For Mg2Zn2SeS3 (Amm2), the biaxial strain in the (100) plane is varied until the in-plane stress is within 0.2 GPa of 1.5 GPa. The runs use optB88-vdW in SIESTA 5.4.2. No runs can be made at settings other than -2, -1, +1 and +2 %.

Starting at −2 %, the result is −2.1 GPa. So far the result is too low. It is known that more stretching needs more tensile stress. This points to −1 % as the next setting, and it gives −1.1 GPa.

Fitting a straight line to the last two results puts the target near +1.6 %. The run is made at +2 %, the nearest available setting, giving 2.1 GPa. The linear estimate from the last two runs is about +1.4 %. The closest setting that can be run is +1 %, and it gives 1.1 GPa. None of the available settings reaches 1.5 GPa within the tolerance. The target lies between the results of the adjacent settings +1 % and +2 %, and +1 % is the closer of the two at 1.1 GPa. Linear interpolation gives an estimate of about +1.4 %.